**Pressure required for a given mean nearest-neighbour distance in K2PbClF6 (Fm-3m)**

Task: find the pressure at which K2PbClF6 (Fm-3m) has a mean nearest-neighbour distance of 2.374 Å (tolerance 0.002 Å). Calculations are run with r2SCAN in VASP. Only the settings 0, 0.5, 1 and 2 GPa are available for calculation.

Starting at 0 GPa, a value of 2.394 Å is found.

Result so far: too high. It is known that pressure usually brings the atoms closer together. Accordingly, 1 GPa was run next and gave 2.375 Å. This is within the tolerance, and the search ends.